In this example we had 15 films that contain nitrogen and wanted to find one with an ionisation energy of 6.4 eV, within 0.1 eV. We calculated the ionisation energy with PBE in GPAW, one candidate at a time.

We began by looking up the band gap of each candidate, which earlier calculations had already provided. These values are collected here.

\begin{tabular}{lrrr}
\hline
candidate & crystal structure & film & band gap (eV) \\
\hline
AlN(10-10) & wurtzite & 8.1 Å & 2.52 \\
B3AsN2(100) & Imm2 & 5.7 Å & 2.60 \\
Ge2N2O(110) & Imm2 & 11.8 Å & 1.70 \\
Al2PN(11-20) & R3m & 3.4 Å & 2.63 \\
LuSc2N3(010) & Immm & 4.6 Å & 0.49 \\
Sr4BrN2F(11-20) & – & 8 Å, Br at the surface & 0.75 \\
YSc5N6(100) & C2/m & 9.7 Å & 0.44 \\
Sc2AlN3(10-10) & P-3m1 & 5.4 Å & 1.84 \\
InAlN2(11-20) & P3m1 & 8.3 Å & 0.93 \\
YAlN2(11-20) & R3m & 5.1 Å & 0.95 \\
BN(10-10) & wurtzite & 19.9 Å & 3.81 \\
MgSnN2(11-20) & P3m1 & 5.2 Å & 0.29 \\
MgHfN2(110) & I-42d & 6.9 Å & 1.14 \\
GaAlN2(10-10) & R-3m & 3.4 Å & 0.23 \\
YScInN3(11-20) & P3m1 & 5.0 Å & 0.40 \\
\hline
\end{tabular}

Our choice was guided by earlier results for films that contain nitrogen. In those, a larger band gap had mostly come with a higher ionisation energy. We started with InAlN2(11-20). Its ionisation energy was 5.3 eV. Since the value was too low, the next candidate needed a larger band gap. We took Sc2AlN3(10-10) (1.84 eV), which gave 4.9 eV. Here the rule of thumb failed: the result for Sc2AlN3(10-10) was further from the target than before. Other things besides the band gap played a part, so we went on. We were below the target. Following the rule of thumb, we tried Al2PN(11-20), whose band gap of 2.63 eV is larger. The result was 5.9 eV. This was too low, so next we chose a crystal with a larger band gap: BN(10-10), whose band gap is 3.81 eV. It gave 6.4 eV. Its result fell within the tolerance of the target, and we ended the search after four runs.